Using HSE06 in VASP, we look for the strain along [100] under uniaxial stress that brings the band gap of VTe (Cmcm) to 0.270 eV, within 0.007 eV. Before these calculations, the structures had been relaxed with another method, PBEsol. You may choose only among -1.2, 0, +1.2 and +2.4 %, since no other settings can be run.

We start at 0 %. This gives 0.317 eV. The result lies too high. One point alone does not show the trend, so we add a run at +2.4 %, which yields 0.235 eV.

From the last two runs, a linear estimate gives about +1.4 %. The run at +1.2 %, the nearest setting available, yields 0.271 eV. With 0.271 eV at +1.2 %, the target is reached, and the search is complete.

Here is an overview of all the runs, given in the same order as they were made.

```
strain (%)  band gap (eV)
0                   0.317
2.4                 0.235
1.2                 0.271
```